Finding the biaxial strain in the (0001) plane at which Y2GeSb2Te7 (P3m1) reaches a target in-plane stress

We sought the biaxial strain in the (0001) plane at which the in-plane stress of Y2GeSb2Te7 (P3m1) reaches -1.2 GPa, within 0.2 GPa, using rev-vdW-DF2 calculations in Quantum ESPRESSO 7.5. Runs can be carried out only at -3, -1.5, +1.5 and +3 %, with no intermediate settings.

Starting at +1.5 %, we obtain 1.0 GPa. It is known that more stretching needs more tensile stress. As the value reached so far is too high, the search moves to the side this points to, where -3 % gives -2.4 GPa.

From a straight line through the last two points, the target should lie at roughly -1.4 %. The run at -1.5 %, the nearest setting available, yields -1.1 GPa. The value is within the tolerance, which ends the search.